I wanted to find the strain along [0001] under uniaxial stress at which CdS (wurtzite) has a band gap of 1.04 eV (tolerance 0.01 eV), so I ran GPAW with PBEsol+D3(BJ) at several settings. The structures themselves come from an earlier relaxation with r2SCAN. Runs are possible only at 0, +1, +2 and +3 %.

The first calculation was at +1 %. It came out at 1.00 eV. That is too low, and from one run I couldn't tell which way to go, so I tried +2 % next. It gave 0.96 eV. The last two runs, joined by a straight line, point to about 0.0 %. I went with 0 %, the closest I could do, which gave 1.03 eV. That does it: 0 %, with a value of 1.03 eV, found in three runs.